Among 13 crystals of space group Pm that contain germanium, one with a bulk modulus of 186.5 GPa is sought. The tolerance is 5.0 GPa. Calculations use PET-MAD-S 1.6 in UPET 0.3.1 and cover one candidate per run. Known values of the formation energy from earlier calculations are listed for all candidates.

\begin{tabular}{lr}
\hline
candidate & formation energy (eV/atom) \\
\hline
ZrTi3Si3Ge & -0.78 \\
TiW2MoGe8 & -0.09 \\
Nb3GeSnC3 & 0.29 \\
GeSnPb3C3 & 1.13 \\
W2Mo2Si5Ge3 & -0.21 \\
SiGe18Pb & 0.05 \\
ZrSi3Ge2N8 & -0.88 \\
Si4GeSn3 & 0.13 \\
Ti3NbSi2Ge2 & -0.47 \\
Zr3TaSi2Ge2 & -0.75 \\
ZrVSiGe & -0.51 \\
NbW2MoSi6Ge2 & -0.28 \\
K6Au2Si3Ge5 & -0.26 \\
\hline
\end{tabular}

The choice of candidates relies on earlier results for crystals of space group Pm that contain germanium. There, the bulk modulus mostly falls as the formation energy rises. Those with a higher formation energy mostly have a lower bulk modulus. The first candidate is K6Au2Si3Ge5. Its bulk modulus comes out as 22.4 GPa. Too low. The next pick is ZrSi3Ge2N8, whose formation energy is lower, at −0.88 eV/atom. It gives 189.7 GPa. The condition is fulfilled by this crystal. No further candidates are examined.